Determination of the biaxial strain in the (001) plane that yields a prescribed minimum direct gap in GaAs (zinc blende)

The biaxial strain in the (001) plane at which the minimum direct gap of GaAs (zinc blende) reaches 0.96 eV, within 0.01 eV, is sought here by calculations with HSE06@PBE in GPAW 26.7.0. Prior to these calculations, the structures were relaxed with PBE. The settings considered here are restricted to -2.4, -1.6, -0.8 and 0 %.

The search is begun at −2.4 %, where 1.00 eV is found.

The first calculation used the setting at one end of the range and gave a value above the target. The search was accordingly restricted to the remaining side, where −0.8 % yielded 0.91 eV.

A straight line through the last two runs reaches the target at about −1.69 %. The nearest available setting, −1.6 %, gives 0.96 eV.

This lies within the tolerance, and the search was concluded after three runs.